### Searching over the strain along [001] under uniaxial stress for a wanted volume per atom of AlSb (zinc blende)

At which strain along [001] under uniaxial stress does the volume per atom of AlSb (zinc blende) reach 29.314 Å³, within 0.020 Å³? We answer this with calculations using PBEsol in Quantum ESPRESSO 7.5. The calculations can be done only at -1.5, 0, +1.5 and +3 %.

The first setting tried is 0 %. It yields 29.154 Å³.

So far the result is too low. Since stretching a crystal usually gives it more volume, we move to +3 %. The result is 29.461 Å³.

The last two runs give a linear estimate of about +1.6 %. The nearest available setting is +1.5 %. There we get 29.304 Å³.

The result agrees with 29.314 Å³ within the tolerance. The search ends after three runs.